## Which crystal to pick among crystals of space group Cmm2 for a target shear modulus

We looked for a crystal among 12 crystals of space group Cmm2 whose shear modulus is 144 GPa, within 5 GPa, calculating one candidate at a time using PET-MAD-S 1.6 in UPET 0.3.1. For reference, here is the mean nearest-neighbour distance of every candidate, taken from previous calculations.

```
candidate    mean nearest-neighbour distance (Å)
Cs4Au4I7Br5                               2.8771
TiGe2SnO8                                 1.9073
GaIn3Sb2P2                                2.5508
NbWMo2                                    2.7316
Al3GaSb2As2                               2.5346
AlGa3P2N2                                 2.0745
ZnCd3Te2Se2                               2.6059
ZrSiGe2O8                                 1.8486
TaCu3As2I2                                2.4614
Zn3Cd3C2S2                                2.2351
Zr2GeSn2C3                                2.2583
HfSiGe2O8                                 1.8474
```

Among crystals of space group Cmm2, a larger mean nearest-neighbour distance has mostly gone with a lower shear modulus in earlier results, and the search uses this. First in line is TaCu3As2I2. Its shear modulus is 18 GPa. That is too low, so a crystal with a smaller mean nearest-neighbour distance comes next: HfSiGe2O8, with a mean nearest-neighbour distance of 1.8474 Å. It gives 146 GPa. That matches the target of 144 GPa, and the search ends with this crystal.